The question is which biaxial strain in the (001) plane gives ZrW2 (cubic Laves) a mean nearest-neighbour distance of 2.846 Å, within 0.001 Å. It is answered by calculations with EAM, carried out in LAMMPS. Calculations are available only at the following settings: 0, +0.75, +1.5 and +2.25 %.

The first run, at 0 %, gives 2.853 Å. With the first value too high at an end of the available range, all remaining settings lie on one side of it. Next comes +1.5 %, at which the result is 2.846 Å. That is close enough to 2.846 Å, and no further runs are made. In total two runs were needed.